### Elastic constant C12 of crystals that contain silicon: locating a target value

Search among 11 crystals that contain silicon for an elastic constant C12 of 203.0 GPa, within 6.0 GPa. Each candidate is calculated separately with r2SCAN+D3(BJ)-ATM, using the unnamed plane-wave code. Previous calculations provide the volume per atom of all candidates. They are collected in the following table.

| candidate | structure | volume per atom (Å³) |
|---|---|---|
| MgSiN2 | P3m1 | 10.7 |
| LaTaSiGeO8 | I-4m2 | 12.1 |
| TiSiO4 | F-43m | 20.4 |
| ZnSiN2 | P3m1 | 10.4 |
| TiSiO4 | P-42_1m | 9.0 |
| LaTaSi2O8 | I-4m2 | 11.7 |
| SiO2 | rutile | 7.8 |
| ZrSiO4 | P-42_1m | 10.1 |
| SiGeO4 | P-42_1m | 8.5 |
| SnSiO4 | F-43m | 22.1 |
| SnSiO4 | P-42_1m | 9.8 |

In earlier results for crystals that contain silicon, the volume per atom and the elastic constant C12 mostly move in opposite directions: a larger volume per atom, a lower elastic constant C12. This trend guides the search among the candidates.

First candidate: LaTaSi2O8, with 53.0 GPa. Too low. Next is a crystal with a smaller volume per atom, namely SiGeO4 (8.5 Å³), which gives 201.4 GPa. The tolerance is met, and the search ends with this crystal.